Searching crystals that contain nitrogen for a given shear modulus

Which of these 16 crystals that contain nitrogen reaches a shear modulus of 139.0 GPa, within 5.0 GPa? We find out by running PBE in VASP on one candidate after another. From earlier calculations we already know the formation energy of each candidate:

\begin{tabular}{lrr}
\hline
candidate & structure & formation energy (eV/atom) \\
\hline
Sc3TiN4 & Pm-3m & -1.856 \\
Ga3AlN4 & P3m1 & -0.697 \\
Sc3InN4 & P4/mmm & -1.326 \\
LuSc2N3 & Immm & -1.847 \\
Sc2AlInN4 & Pmmm & -1.067 \\
Sc2AlInN4 & P3m1 & -1.089 \\
VWN2 & P-6m2 & -0.712 \\
ScAlGaN3 & Imm2 & -0.965 \\
AlGaPN & P222\_1 & -0.475 \\
ZrTiN2 & P4/mmm & -1.675 \\
ScV2BrN2 & P-6m2 & -0.914 \\
YTi3N4 & Pm-3m & -1.514 \\
ScAlInN3 & P-3m1 & -0.844 \\
Sc5InN6 & Cmmm & -1.515 \\
K2Li2HfTiN4 & I-42m & -0.892 \\
YScN2 & P4/nmm & -1.767 \\
\hline
\end{tabular}

The choice is guided by earlier results for crystals that contain nitrogen, in which those with a higher formation energy mostly have a lower shear modulus.

We begin with Sc3TiN4, which gives 170.5 GPa.

Too high, so we move to a higher formation energy and try Sc5InN6 (−1.515 eV/atom), which gives 136.9 GPa.

Close enough to 139.0 GPa. This crystal is the one we were after.